# Adjustment of share of Se replaced by Te to reach the required volume per atom of MgSe (rock salt)

Target: a volume per atom of 26.220 Å³ for MgSe (rock salt), tolerance 0.300 Å³. Variable: share of Se replaced by Te. Calculations: HSE06 in the unnamed code. The accessible settings are limited to 0, 16.7, 66.7, 83.3 and 100 %.

The search starts at 16.7 %, which gives 21.358 Å³. The result is below the target. A second run at 66.7 % is needed to see which way to go, and it gives 24.176 Å³.

The step was too small. Going further, to 100 %, gives 26.059 Å³. This satisfies the tolerance, so no further runs are needed. Total: three runs.